This search looks for the thickness of a hydrogen-capped film with (110) faces at which the ionisation energy of Ge (diamond) equals 4.34 eV, with a tolerance of 0.02 eV. The calculations are done with PBE in CP2K. The geometries come from an earlier relaxation with r2SCAN. Runs can be performed at 6.1, 10.2, 14.3 and 18.3 Å and at no other settings.

The search begins at 6.1 Å, which gives 4.59 eV.

A value too high at the extreme setting leaves settings on one side only. Of these, 14.3 Å comes next. Its result is 4.28 eV.

The target is bracketed by the runs at 6.1 Å and 14.3 Å. The run at 10.2 Å, which lies between them, gives 4.35 eV.

This meets the tolerance. The search is complete.